For Zr2Fe2AsI (R3m), the goal is a mean nearest-neighbour distance of 2.513 Å within 0.002 Å, and PBE calculations in GPAW are used to find the pressure that achieves it. Only the settings 0, 2.5, 5 and 10 GPa were available for the calculations, and any answer must be drawn from them.

Starting at 0 GPa, the calculation returns 2.530 Å. The value so far was too high. Because pressure usually brings the atoms closer together, the next run used 5 GPa, which gave 2.506 Å. The straight line through the two latest points crosses the target at about 3.5 GPa, and the nearest available setting, 2.5 GPa, yields 2.517 Å. Between 2.5 GPa and 5 GPa, two neighbouring settings, the result crosses 2.513 Å, but neither value is close enough to count. The best available is 2.5 GPa, which gives 2.517 Å. Interpolating linearly between the two suggests that the target would be met at about 3.4 GPa.